The question is which of 14 crystals of four elements reaches a minimum direct gap of 1.757 eV, within 0.100 eV. Candidates are calculated one after another using PBE+D2 in Quantum ESPRESSO 7.5. Before these runs, all structures were relaxed using PBE. Known mean atomic mass of each candidate:

```
candidate	structure	mean atomic mass (u)
Mg2Zn5CdSe8	R3m	69.98
CaSnB2O6	R-3	27.64
YSc3Al2N6	Cm	30.15
GaInB2N4	P-42m	32.77
ScAlIn2N4	Cm	44.70
Zn3AlInO6	R3m	39.45
YAl2In3N6	Cm	47.61
Sc2GaInN4	P-42m	41.31
AlGaIn2P4	R3m	56.28
Y4AlGa3N8	P-4	43.99
SiGeN2O	Cm	28.95
YSc2GaN4	R3m	38.07
GaCuAsCl	I2_12_12_1	60.91
Sr2ZrTiO6	P4/mmm	41.03
```

The choice follows earlier results for crystals of four elements: those with a higher mean atomic mass mostly have a smaller minimum direct gap.

The first candidate is YSc2GaN4. Its minimum direct gap comes out as 1.512 eV. Since the value is too low, GaInB2N4 is tried next for its lower mean atomic mass of 32.77 u. It gives 1.800 eV. Found after two runs: this crystal is within the tolerance of the target value.